The aim is to find the strain along [1-100] under uniaxial stress at which the transverse strain of SiC (P3m1) reaches −0.145 %, within 0.030 %. Calculations with PBEsol in GPAW 26.7.0 are used to answer this. Only the settings -2, -1, +1 and +2 % were available for the runs.

The search begins at −2 %, with a result of 0.308 %.

At this point the result is too high. It is known that a crystal that is stretched in one direction usually shrinks across it. This points the search toward −1 %, where the value is 0.150 %.

According to a straight line through the previous two runs, the target lies at about +0.9 %. At +1 %, the setting closest to this, the calculation gives −0.141 %.

This is within the tolerance of the target, so the search ends here.